We look for the pressure that brings the elastic constant C12 of SiC (zinc blende) to 167 GPa, allowing a deviation of 2 GPa. Each run uses PBEsol in VASP. The available settings are 0, 2, 4 and 8 GPa, and no other values can be run.

The search begins with a run at 0 GPa, which gives 137 GPa. Next comes 2 GPa, which gives 145 GPa. It is chosen because the first run, made at the extreme setting, gave a value that was too low, so only settings on the opposite side are left to try. The linear estimate from the last two runs is about 7.5 GPa. The closest setting we can use is 8 GPa, and there the result is 167 GPa. This meets the target of 167 GPa within the tolerance, and the search ends.

The table below lists every run described above, in the order in which it was made.

| pressure (GPa) | C12 (GPa) |
|---|---|
| 0 | 137 |
| 2 | 145 |
| 8 | 167 |